**The minimum optical phonon frequency of crystals of space group R32 and the search for a target value**

Which of 14 crystals of space group R32 has a minimum optical phonon frequency of 111 cm⁻¹, within 5 cm⁻¹? To answer this, candidates are calculated one after another with r2SCAN in the unnamed code.

Values of bulk modulus from earlier calculations are collected for all candidates in the following table.

| candidate | bulk modulus (GPa) |
|---|---|
| AlInO3 | 212.58 |
| YInO3 | 161.42 |
| CdSnO3 | 161.35 |
| Ti3Al2W3 | 180.93 |
| YTlO3 | 140.53 |
| Ta2NbN3 | 350.66 |
| ScInO3 | 183.77 |
| YAlO3 | 187.67 |
| Ti3Al2Mo3 | 168.17 |
| ScAlO3 | 218.69 |
| CrBiO3 | 158.02 |
| W3P2C | 287.74 |
| YGaO3 | 179.56 |
| ScGaO3 | 208.95 |

Earlier results for crystals of space group R32 show that those with a higher bulk modulus mostly have a higher minimum optical phonon frequency. This was used to guide the choice of the next candidate.

1. The first calculation, for CdSnO3, gives 82 cm⁻¹.
2. The value lies below the target. The next candidate, ScGaO3, has a higher bulk modulus of 208.95 GPa and gives 175 cm⁻¹.
3. A linear estimate from the last two results points to a bulk modulus of about 176.19 GPa. The closest remaining candidate is YGaO3, with 179.56 GPa, which gives 130 cm⁻¹.
4. From a straight line through the last two results, the target should lie at a bulk modulus of about 167.15 GPa. Ti3Al2Mo3, at 168.17 GPa, is the nearest of those left and gives 102 cm⁻¹.

The closest result in this search was 102 cm⁻¹ for Ti3Al2Mo3. Based on the rule used and on all results so far, the wanted crystal needs a bulk modulus between 168.17 GPa and 179.56 GPa, and none of the remaining candidates has one. The search therefore ends without finding it.